Among 9 crystals of space group Fm-3m, we look for one with a net spin moment per atom of 0.608 μB, to within 0.010 μB. Candidates are calculated one after another with r2SCAN in VASP 6.6.1.

Previous calculations supply the density of states near the Fermi level for all candidates. They are collected in the following table.

```
candidate	DOS within 0.2 eV of the Fermi level (states/eV per atom)
Ni7Sb	1.125
Mg2FeBr6	0.459
Sr2FeWO6	0.181
Ba2NbRuO6	0.321
NbFe3	0.654
CoWPb2O6	0.472
Ba2FeMoO6	0.181
Sr2FeMoSe6	0.734
Ba2FePbO6	0.126
```

For crystals of space group Fm-3m, earlier results link density of states near the Fermi level and net spin moment per atom: where the density of states near the Fermi level is higher, the net spin moment per atom is mostly larger. This trend guides the choice. We start with Ba2NbRuO6 and obtain 0.100 μB. Below the target: the next choice is Sr2FeMoSe6, with a higher density of states near the Fermi level of 0.734 states/eV per atom, giving 0.603 μB. This is the crystal sought. It was found after two runs.